Our task is to find the share of Sn replaced by Ca for which the Debye temperature of SnSe (rock salt) comes to 270 K, allowing a deviation of 4 K. The calculations are done with PBEsol in SIESTA. The calculations can only be run at the following settings: 0, 25, 50, 75 and 100 %.

To start, we try 0 %, which gives 255 K. With the starting setting at one extreme and its result too low, the remaining options all lay in one direction. Following that direction, 25 % was run next and gave 258 K.

The last step went the right way, but not far enough, so we go further, to 50 %. This gives 272 K. That is close enough to the target of 270 K, and no further runs were needed. In total the search took three runs. Interpolated between the runs we have, a value of exactly 270 K lies at about 46.4 %.